Volume per atom of BAs (P4_2/mnm) as a function of pressure: locating a target value

For BAs (P4_2/mnm), the pressure is sought at which the volume per atom equals 13.58 Å³ within 0.06 Å³. The search uses PBEsol as implemented in the unnamed code. It should be borne in mind that the workflow permits runs at -2, -1, 0, 0.3, 1.5, 3, 5, 7.5 and 10 GPa alone.

The search begins at 0 GPa, where the value is 14.32 Å³.

The value so far is too high. Since pressure lowers the volume per atom, the next setting lies on the side this indicates, and 1.5 GPa gives 14.16 Å³.

On a linear estimate from the two most recent runs, the target lies near 6.94 GPa. A run at 7.5 GPa, the nearest available setting, gives 13.59 Å³.

This is within tolerance of the target, so the search ends here.

A summary of the runs, in the order in which they were undertaken, is given in the following table.

```
pressure (GPa),volume per atom (Å³)
0,14.32
1.5,14.16
7.5,13.59
```